## Finding the share of Ga replaced by Al that gives GaInN2 (Cm) a chosen band gap

At which share of Ga replaced by Al does the band gap of GaInN2 (Cm) equal 1.22 eV, within 0.04 eV? Calculations with PBE+D3(BJ) in SIESTA settle it. Settings are fixed in advance. They are 0, 33.3, 66.7 and 100 %, and runs are possible at these only.

At 0 %, the first calculation gives 0.40 eV. No setting lies past the one used first. That first value was too low. The search can therefore move in one direction only. It moves to 33.3 %, which gives 0.66 eV.

The change helped but was not enough. A run further on, at 100 %, gives 1.20 eV. The target is met. The search ends here, after three runs.